We set out to find which biaxial strain in the (001) plane gives Ca6GeSnO2 (P4/mmm) a volume per atom of 21.8 Å³, within 0.1 Å³, by calculating with PBEsol in Quantum ESPRESSO. Any answer has to come from a short list, since runs are available at -1.2, 0, +1.2 and +2.4 % and nowhere in between.

The first run, at +1.2 %, gives 21.4 Å³.

So far the value is too low. Since stretching a crystal usually gives it more volume, the next setting to try is +2.4 %, which gives 21.8 Å³.

Close enough to the target of 21.8 Å³, that result ends the search.